### Finding a wanted minimum direct gap among crystals that contain selenium

Target: a minimum direct gap of 1.4 eV, within 0.1 eV, among 9 crystals that contain selenium. Candidates are computed in turn with PBE+D3(BJ) in the unnamed code. The volume per atom of every candidate is known from earlier calculations and listed below.

\begin{tabular}{lrr}
\hline
candidate & structure & volume per atom (Å³) \\
\hline
Mo3TeSeS4 & Cm & 18.9 \\
SeS2 & C2 & 23.7 \\
Sn3SeS5 & P3m1 & 23.1 \\
Sc2TeSeS & R3m & 24.5 \\
W3MoSe8 & Pmm2 & 19.8 \\
GeSn2Se6 & P-31m & 24.6 \\
Al2GaIn9Te3Se9 & P31m & 29.8 \\
InSe & C2/m & 25.9 \\
Sn3Se4S2 & C2/m & 24.6 \\
\hline
\end{tabular}

The choice is guided by earlier results for crystals that contain selenium: a larger volume per atom has mostly come with a smaller minimum direct gap.

Starting with Sn3SeS5, the calculated minimum direct gap is 1.2 eV.

Since the result falls short of the target, the next candidate is chosen with a smaller volume per atom. This is W3MoSe8, with a volume per atom of 19.8 Å³, and its calculation yields 1.1 eV.

The result for W3MoSe8 moved away from the target, against the rule of thumb, so volume per atom is not all that counts. The search goes on. To go up, the next choice is Mo3TeSeS4, whose volume per atom of 18.9 Å³ is smaller. It gives 1.3 eV.

With this result the search has found its crystal, after three runs.